Protocol: finding a chosen ionisation energy within a set of films that contain gallium

Out of 8 films that contain gallium we seek one whose ionisation energy is 5.7 eV to within 0.1 eV, computing the ionisation energy for one candidate at a time with PBEsol in VASP. For each candidate, the table lists the mean nearest-neighbour distance obtained in earlier calculations.

| candidate | crystal structure | film | mean nearest-neighbour distance (Å) |
|---|---|---|---|
| Al3Ga2As4P(100) | I-4m2 | 6.0 Å | 2.418 |
| GaAlP2(11-20) | P3m1 | 5.8 Å | 2.327 |
| Ga3InO6(100) | – | 12 Å, In at the surface | 1.880 |
| Ga2SbP(11-20) | P3m1 | 8.1 Å | 2.404 |
| GaInAsP(11-20) | R3m | 4.1 Å | 2.385 |
| Ga2AsP(100) | P-4m2 | 17.7 Å | 2.381 |
| Al3Ga2As3P2(010) | Cm | 7.9 Å | 2.370 |
| Al4GaP5(100) | Imm2 | 7.7 Å | 2.333 |

In earlier results for films that contain gallium, those with a larger mean nearest-neighbour distance mostly had a lower ionisation energy. This trend is used to decide which candidate to try next.

1. Starting with GaInAsP(11-20), the calculated ionisation energy is 5.4 eV.
2. The value is too low. We move to a smaller mean nearest-neighbour distance and take GaAlP2(11-20) (2.327 Å), which gives 5.7 eV.

This value satisfies the tolerance, and the search among the crystals stops with this one.